This part searches for a value of the biaxial strain in the (001) plane that brings the volume per atom of Si5GeN8 (Pm) to 11.33 Å³. Results within 0.04 Å³ count as a match. The method is PBE, and the program is VASP 6.6.1. The calculations can only be done at -3, -1.5, 0, +1.5 and +3 %.

A first run is made at 0 %. It gives 10.94 Å³. So far the result is too low. Since stretching a crystal usually gives it more volume, the next setting should be +3 %. The run with +3 % gives 11.36 Å³. This is within the tolerance. The search is complete.